### Screening crystals that contain magnesium by minimum direct gap

Among 9 crystals that contain magnesium, one with a minimum direct gap of 1.6 eV, within 0.1 eV, is wanted. The calculations are done with vdW-DF-C09 in SIESTA, candidate by candidate. Before these calculations, the structures had been relaxed with another method, PBE. The table below lists the mean atomic mass of each candidate, which is already known.

| candidate | structure | mean atomic mass (u) |
|---|---|---|
| MgZn2O3 | P3m1 | 33.8 |
| Mg3SnO4 | C2/m | 32.0 |
| Mg6Te2SeS3 | P31m | 48.0 |
| MgZn3O4 | P3m1 | 35.6 |
| MgCr2O4 | Cmcm | 27.5 |
| MgZnCdO3 | P3m1 | 41.7 |
| Mg2SiSnO6 | R3 | 29.1 |
| Mg3ZnO4 | C2/m | 25.3 |
| Mg3CdO4 | C2/m | 31.2 |

Among crystals that contain magnesium, earlier results suggest that the minimum direct gap is mostly smaller when the mean atomic mass is higher. The search makes use of this trend. The search starts with MgZn2O3, which gives 1.3 eV. Too low. The next choice is Mg3SnO4, with a lower mean atomic mass of 32.0 u, and it yields 1.6 eV. That is close enough to 1.6 eV, and the search among the crystals is complete.